## Searching crystals that contain manganese for a set longitudinal speed of sound

The task was to find, among 12 crystals that contain manganese, one whose longitudinal speed of sound was 4.6 km/s within 0.1 km/s. Candidates were calculated one at a time with MACE-MPA-0 in MACE.

From earlier calculations, the candidates had the following values of mean nearest-neighbour distance:

| candidate | structure | mean nearest-neighbour distance (Å) |
|---|---|---|
| MnCoPdPt | Pmmm | 2.69 |
| MnFeNi6 | Fm-3m | 2.52 |
| MnRu2Sn | Heusler | 2.71 |
| Mn2FeCo5 | I4/mmm | 2.47 |
| Mn3Cu2AuSn2 | Pm | 2.70 |
| Mn2FeCo2Ni7 | Pm | 2.50 |
| MnAgPtPb | F-43m | 2.89 |
| MnCo5Ni2 | I4/mmm | 2.50 |
| MnCd3S4 | Pmm2 | 2.50 |
| MnPd3 | Cu3Au type | 2.79 |
| Mn4CoP | P4/mcc | 2.26 |
| MnCu3 | Cu3Au type | 2.62 |

In earlier results for crystals that contain manganese, the longitudinal speed of sound was mostly lower when the mean nearest-neighbour distance was larger. The candidates were chosen with this in mind. The longitudinal speed of sound of MnCoPdPt, the first candidate, was 4.8 km/s. The result was above the target, so MnRu2Sn came next, at a larger mean nearest-neighbour distance of 2.71 Å. It gave 5.7 km/s. Contrary to the rule of thumb, MnRu2Sn took the result further from the target. The mean nearest-neighbour distance alone did not decide the outcome, and we continued. Since the result was too high, we chose MnAgPtPb, with a larger mean nearest-neighbour distance of 2.89 Å. It gave 2.9 km/s. Following a straight line through the last two points to a mean nearest-neighbour distance of about 2.78 Å, we chose MnPd3 (2.79 Å). The result was 4.6 km/s. This crystal was the one sought, which ended the search.